## Matching a target lattice parameter b in PtWSe2S2 (C2/m) by varying the pressure

The task is set for PtWSe2S2 (C2/m). At which pressure does its lattice parameter b come to 3.4627 Å, within 0.0020 Å? Calculations with r2SCAN+rVV10 in VASP are used to answer this. Calculations can be carried out at 0, 1, 2 and 3 GPa, and at no other settings.

First, 0 GPa is tried. It gives 3.4884 Å.

The present value is too high. The side to search is set by a known relation: pressure usually shortens the lattice parameters. Accordingly 1 GPa is used. It yields 3.4744 Å.

The target is placed at about 1.8 GPa by a straight line through the last two runs. The run at 2 GPa, the nearest setting, gives 3.4615 Å.

This lies within the tolerance of the target. The search is finished after three runs.

The table below lists each run from the text above. The order is that in which the runs were made.

<table>
<tr><th>pressure (GPa)</th><th>b (Å)</th></tr>
<tr><td>0</td><td>3.4884</td></tr>
<tr><td>1</td><td>3.4744</td></tr>
<tr><td>2</td><td>3.4615</td></tr>
</table>